This search looks for the share of O replaced by N that brings the lattice parameter a of HfWO5 (Pm) to 3.838 Å, with a tolerance of 0.002 Å, using PBEsol calculations run in VASP. We were able to run the calculations at 0, 5, 10 and 20 %, and at no other settings.

The first run, at 5 %, gives 3.845 Å. Because the value lies above the target and the direction is not yet known, we add a run at 20 %. It yields 3.838 Å. The search is therefore complete after two runs.